# Zn2Hg3Te4Se (R3m): finding the biaxial strain in the (0001) plane for a given density

Find the biaxial strain in the (0001) plane that brings the density of Zn2Hg3Te4Se (R3m) to 7.53 g/cm³ within 0.01 g/cm³. Calculations use PET-OMAD-S+D3(BJ) in UPET 0.3.1. The available settings are -1.5, -1, -0.5 and 0 %. Runs cannot be performed anywhere else.

We start at 0 % and obtain 7.41 g/cm³. At present the value is too low. It is known that stretching a crystal usually lowers its density, so the search moves to -0.5 %. This gives 7.46 g/cm³.

Linearly, the target would lie at about -1.20 %. The closest setting available is -1 %. It gives 7.50 g/cm³. A straight line through the last two runs reaches the target at about -1.38 %. The nearest available setting is -1.5 %, which gives 7.55 g/cm³. No setting meets the tolerance. The neighbouring settings -1.5 % and -1 % give results either side of the target of 7.53 g/cm³, but neither lies close enough. The nearer is -1.5 %, with 7.55 g/cm³, and a straight line between the two results reaches 7.53 g/cm³ at about -1.30 %.